The pressure is varied for AlIn2As2P (Cm). The aim is a band gap of 1.07 eV, with a tolerance of 0.03 eV. GPAW computes each run with PBEsol. The crystal structures were relaxed beforehand with PBE. The available settings are 0, 2, 4 and 8 GPa. No others can be used.

At 0 GPa, the first run yields 0.40 eV. An extreme setting was tried first. The value there is too low. Only one direction is left open. Setting 2 GPa is run next. It yields 0.59 eV. The linear estimate from the last two runs is about 7.1 GPa. We run the nearest setting, 8 GPa. The result is 1.05 eV. The target of 1.07 eV is met within the tolerance. The search stops here.